The task is to find the biaxial strain in the (001) plane that brings the strain normal to the plane of AlCoRuSn (P4mm) to −1.265 %. A deviation of up to 0.200 % is accepted. We use PBE in GPAW 26.7.0. The available settings are -2, -1, +1 and +2 %. No others can be used.

First, a run at −1 %. It gives 0.797 %. A value that is too high calls for a change of setting. Since a crystal that is stretched in a plane usually gets thinner across it, the change went toward +1 %. This gave −0.715 %.

A linear estimate from the last two runs points to about +1.7 %. We run the closest setting, +2 %, and get −1.373 %. The value falls within the tolerance. The search took three runs in all.